## Matching a wanted formation energy within crystals of space group P6_3mc

Which of 9 crystals of space group P6_3mc has a formation energy of -2.097 eV/atom, within 0.070 eV/atom? The formation energy is calculated with HSE06 in VASP, one candidate at a time.

For each candidate, the mean nearest-neighbour distance from earlier calculations is as follows.

| candidate | mean nearest-neighbour distance (Å) |
|---|---|
| Ga4SbP3 | 2.40 |
| CaInAsO | 2.29 |
| MgS | 2.45 |
| CaGaAsO | 2.13 |
| Ga4SbAs3 | 2.48 |
| CaAlAsO | 2.08 |
| TiSiO4 | 1.65 |
| SnSiO4 | 1.66 |
| ZnS | 2.35 |

In earlier results for crystals of space group P6_3mc, the formation energy is mostly higher where the mean nearest-neighbour distance is larger. Candidates are chosen accordingly.

The search starts with CaInAsO, whose formation energy comes out as -1.529 eV/atom.

The result is too high, so CaAlAsO follows, with a smaller mean nearest-neighbour distance of 2.08 Å. It yields -1.994 eV/atom.

Too high. Next is SnSiO4, whose mean nearest-neighbour distance is smaller at 1.66 Å, giving -2.120 eV/atom.

This crystal meets the target -2.097 eV/atom within the tolerance and ends the search after three runs.